# Search over pressure for the wanted mean nearest-neighbour distance of BP (zinc blende)

We want the pressure at which the mean nearest-neighbour distance of BP (zinc blende) comes to 1.9343 Å, give or take 0.0030 Å, and we are finding it with PBE in VASP 6.6.1. We can carry out the calculations at 0, 5, 10 and 20 GPa, and at no other settings.

Starting from 0 GPa, we get 1.9686 Å. Our current value is too high, and pressure usually brings the atoms closer together. That tells us which side to search, so the next setting was 10 GPa, giving 1.9325 Å. This is close enough to the target of 1.9343 Å, and we stop after two runs. By interpolation between the runs, exactly 1.9343 Å lies at about 9.50 GPa.